## The biaxial strain in the (001) plane at which Cu6Sn5 (C2/c) attains a chosen volume per atom

The aim here is to find the biaxial strain in the (001) plane at which Cu6Sn5 (C2/c) has a volume per atom of 17.55 Å³ to within 0.04 Å³. We address this with PET-MAD-S 1.6 in UPET. Runs are available at -1, 0, +1 and +2 % and at no other settings.

The first run, at 0 %, gives 17.67 Å³. The value so far is too high. Since stretching a crystal usually gives it more volume, the next run moved to −1 %, which gave 17.48 Å³. The search ends without a match. Settings −1 % and 0 % are neighbours, and their results bracket the target of 17.55 Å³ without either falling within the tolerance. The closest is −1 %, with 17.48 Å³. Interpolating linearly between them puts the target at roughly −0.6 %.